We want to find the share of Zr replaced by Hf at which ZrO2 (P2_1/c) has a lattice parameter a of 5.13 Å, to within 0.01 Å. The calculations use MACE-MPA-0+D3(BJ) in MACE. Keep in mind that the runs are limited to 0, 25, 50, 75 and 100 %.

A first run at 25 % comes out at 5.18 Å.

That is too high, and one run cannot tell us which way to go, so we try 50 % next. It gives 5.16 Å.

The direction was right, but we are not there yet. At 75 %, further on, we get 5.15 Å.

Right direction, too small a step. Going on to 100 % gives 5.13 Å.

This lands close enough to 5.13 Å, and we stop.